## The Young's modulus of crystals of space group P4/mmm and the search for a target value

Which of 13 crystals of space group P4/mmm has a Young's modulus of 156.3 GPa, within 6.0 GPa? To find out, the Young's modulus is calculated with PET-OMat-S in UPET 0.3.1 for one candidate at a time.

The table below lists the volume per atom of each candidate, as known from earlier calculations.

<table>
<tr><th>candidate</th><th>volume per atom (Å³)</th></tr>
<tr><td>CoPt</td><td>13.442</td></tr>
<tr><td>La6AlSb</td><td>31.185</td></tr>
<tr><td>Mn6ZnAgC2</td><td>11.733</td></tr>
<tr><td>Fe2Ni2Pd5Si</td><td>13.643</td></tr>
<tr><td>Mn6AlAuC2</td><td>11.589</td></tr>
<tr><td>CuGeTeSe</td><td>21.560</td></tr>
<tr><td>Ba2Sr2TeSe3</td><td>36.332</td></tr>
<tr><td>ZnHgSeS</td><td>20.760</td></tr>
<tr><td>Mn6Ni2CN</td><td>11.430</td></tr>
<tr><td>YCoPb5</td><td>26.828</td></tr>
<tr><td>LiPdPt6</td><td>15.004</td></tr>
<tr><td>Mn2AuSi</td><td>13.446</td></tr>
<tr><td>FePd6Sb</td><td>15.656</td></tr>
</table>

Among crystals of space group P4/mmm, a larger volume per atom mostly goes with a lower Young's modulus, as earlier results show. This tells us which candidates to try first.

Starting with LiPdPt6, we obtain a Young's modulus of 204.0 GPa. Too high. Following the rule of thumb, we move to a larger volume per atom and calculate ZnHgSeS (20.760 Å³), which gives 71.1 GPa. Drawing a straight line through the last two results, we expect the target near a volume per atom of 17.070 Å³. The closest remaining candidate is FePd6Sb (15.656 Å³), which yields 135.1 GPa. Here the search stops with no hit. The rule behind the search, applied to the results gathered so far, calls for a volume per atom between 15.004 Å³ and 15.656 Å³. No candidate left untried lies between these bounds. The best result obtained is still that of FePd6Sb, which gave 135.1 GPa.